**Searching crystals of space group Pm for a given volume per atom**

Exercise: which of 16 crystals of space group Pm has a volume per atom of 33.81 Å³, within 0.70 Å³? The volume per atom is calculated with PET-MAD-S 1.6+D3(BJ) in UPET, one candidate at a time.

For each candidate, the mean atomic mass is given:

```
candidate,mean atomic mass (u)
W4SeS7,86.56
Mo4TeSeS6,65.23
CdSnO2,65.78
Cd3HgSe4,106.71
AlGa3In4N8,50.47
LaBrCl2,72.43
Ga10SbAsP8,57.09
Mo4Se3S5,65.08
BiSb3Te6,133.99
Mg4Se3S,45.77
ZrTiS6,41.43
HfSi3GeSnN8,40.44
HfMoO5,50.63
Bi2Sb2Te3Se3,128.12
Bi2Sb2Te2Se3S,118.57
TaSbO5,54.67
```

Earlier results for crystals of space group Pm show mean atomic mass and volume per atom mostly rising together: a higher mean atomic mass, a larger volume per atom. The next candidate is chosen accordingly.

The first candidate is Bi2Sb2Te3Se3, with a volume per atom of 30.71 Å³.

Too low, so the next pick has a higher mean atomic mass: BiSb3Te6, 133.99 u, giving 33.44 Å³.

This is the one looked for. It agrees with 33.81 Å³ within the tolerance.